This search looks for the pressure at which the minimum optical phonon frequency of SiO2 (rutile) hits 214 cm⁻¹ to within 1 cm⁻¹, using PBEsol as implemented in VASP. Calculations can be done at 0, 2, 4 and 8 GPa, and at no other setting.

At 0 GPa the result is 217 cm⁻¹. With the first run at an end of the range and its value too high, there is just one side left to search. Next in line is 4 GPa, giving 211 cm⁻¹. Drawing a straight line through the last two points puts the target near 2.0 GPa. So we go to 2 GPa, which gives 214 cm⁻¹. That is within the tolerance, so the search ends here.